Which of 10 crystals that contain gallium has an elastic constant C11 of 299 GPa, within 8 GPa? The elastic constant C11 is calculated for one candidate at a time, with PBE in the unnamed code. The formation energy of every candidate is known from earlier calculations. Here they are.

```
candidate,formation energy (eV/atom)
ScGa5N6 (P3m1),-0.609
GaIn4Sb5 (R3m),-0.117
AlGaIn2Se6 (R3),-0.524
Ga2PN (P3m1),-0.173
Al2GaInSb4 (P-4m2),-0.149
Al2Ga2SbAs3 (R3m),-0.345
Ti6GaPb (P-6m2),-0.166
GaInO3 (R32),-1.621
GaInS3 (R-3),-0.510
AlGaBAs3 (P3m1),-0.093
```

For crystals that contain gallium, those with a higher formation energy mostly have a lower elastic constant C11. This guides the choice.

Start with GaIn4Sb5. The result is 68 GPa. That is too low. So a crystal with a lower formation energy is next: GaInO3, with −1.621 eV/atom. It gives 296 GPa. So this is the crystal we wanted. It meets 299 GPa.